Finding the biaxial strain in the (110) plane that gives BeO (P4_2/mnm) the wanted mean nearest-neighbour distance

I want to know at which biaxial strain in the (110) plane the mean nearest-neighbour distance of BeO (P4_2/mnm) comes to 1.6334 Å, within 0.0020 Å. To find out, I run PBEsol calculations in VASP. I can only run the calculation at the following settings: 0, +1.5, +3 and +4.5 %.

The first run, at +3 %, gives 1.6493 Å.

My result is too high at this point. Since stretching a crystal usually moves its atoms apart, the next setting should be +1.5 %. It gives 1.6335 Å.

This is within the tolerance, so the search ends here.